### Screening crystals that contain germanium for a set value of minimum direct gap

The search concerns 15 crystals that contain germanium. The aim is to find one with a minimum direct gap of 2.4 eV ± 0.1 eV, calculating the candidates one at a time with r2SCAN in the unnamed code.

The candidates and their known mean atomic masses are listed here.

```
candidate     structure  mean atomic mass (u)
Zr4GeO10           Immm                  39.8
Si2GeN4           I-42d                  26.4
Hf2GeN4           I-42d                  69.4
GeSnTeSe            R3m                  99.5
SiGeO4           C222_1                  27.5
Zr3Ge3N8           R-3m                  43.1
TiGe3O8            Pmmm                  32.8
Mg2Ge      antifluorite                  40.4
Ge3N4             I-43d                  39.1
GeC                 R3m                  42.3
HfGe3O8           P-42m                  43.7
GeSn3O8            Cmmm                  46.4
Ca2GeO4          I4/mmm                  31.0
MgGe2TeO6         Fm-3m                  39.3
MgGeO3              R-3                  29.0
```

In earlier results for crystals that contain germanium, the mean atomic mass and the minimum direct gap mostly move in opposite directions: a higher mean atomic mass comes with a smaller minimum direct gap. The search uses this. Starting with Ca2GeO4, the result is 4.5 eV. This is too high, so a crystal with a higher mean atomic mass is next: Hf2GeN4, with 69.4 u. It gives 2.1 eV. A value below the target calls for a lower mean atomic mass. The choice is GeSn3O8, whose mean atomic mass is 46.4 u, and its result is 1.7 eV. Contrary to the expected tendency, GeSn3O8 lies further from the target than before. The mean atomic mass alone does not decide the outcome, and the search goes on. Since the value is too low, the search moves to a lower mean atomic mass. Ge3N4, with 39.1 u, gives 2.4 eV. The result matches the target of 2.4 eV within the tolerance. This crystal is the one looked for.